For MgHf2O5 (Cmcm), the biaxial strain in the (010) plane is sought that yields a minimum direct gap of 5.045 eV, with a tolerance of 0.005 eV. Answers are obtained from PBE calculations carried out with SIESTA 5.4.2. Structural relaxation preceded the present calculations and was carried out with PBEsol. The available runs are restricted to settings of -1, -0.5, 0, +0.5 and +1 %.

A first calculation is made at +1 %, giving 5.059 eV. A result that is too high at the outermost setting leaves only one direction open. The subsequent run therefore used 0 %, for which the value was 5.022 eV.

The straight line through the preceding two runs meets the target at roughly +0.62 %. At the nearest available setting, +0.5 %, the result is 5.045 eV. With this result inside the tolerance, the search is complete after three runs in total.